# Control of the volume per atom of NiBi (NiAs type) by the biaxial strain in the (11-20) plane

Calculations with PBEsol in VASP are used to find the biaxial strain in the (11-20) plane that brings the volume per atom of NiBi (NiAs type) to 19.01 Å³, within 0.03 Å³. Calculations are available only at the following settings: -1.6, -0.8, 0, +0.8 and +1.6 %.

At 0 %, the first run yields 18.86 Å³.

Because stretching a crystal usually gives it more volume and the value so far is too low, +0.8 % is the setting to try next. It gives 19.00 Å³. The value falls inside the tolerance around the target, 19.01 Å³, and the search ends.